For BaO (NiAs type), the biaxial strain in the (11-20) plane giving a density of 6.45 g/cm³ within 0.01 g/cm³ is sought through r2SCAN+rVV10 calculations in VASP 6.6.1. We considered exclusively the values -2.4, -1.6, -0.8 and 0 %.

Starting from 0 %, the result is 6.29 g/cm³.
At this stage the result is too low. It is known that stretching a crystal usually lowers its density. The search therefore moves to -1.6 %, which yields 6.40 g/cm³.
Linear estimation from the last two points suggests about -2.33 %, so -2.4 % is run next, yielding 6.45 g/cm³.
Agreement with the target of 6.45 g/cm³ is within the tolerance, which concludes the search after three runs.